Which of 10 crystals with the rock-salt structure has a bulk modulus of 56.3 GPa, within 10.0 GPa? The bulk modulus is calculated with rVV10 in VASP, one candidate at a time. From earlier calculations, the volume per atom is known for every candidate:

| candidate | volume per atom (Å³) |
|---|---|
| TaC | 11.5 |
| ZrC | 13.3 |
| SnO | 17.1 |
| HfC | 12.8 |
| VC | 9.2 |
| TiC | 10.3 |
| PbS | 27.5 |
| LaN | 19.1 |
| ThN | 17.8 |
| GeSe | 23.7 |

Among crystals with the rock-salt structure, a larger volume per atom has mostly gone with a lower bulk modulus in earlier results. The choice follows this trend. TiC comes first. Its bulk modulus is 246.6 GPa. That is too high, so the next candidate has a larger volume per atom: GeSe, at 23.7 Å³. It gives 56.2 GPa. This is the crystal that was looked for, so the search ends.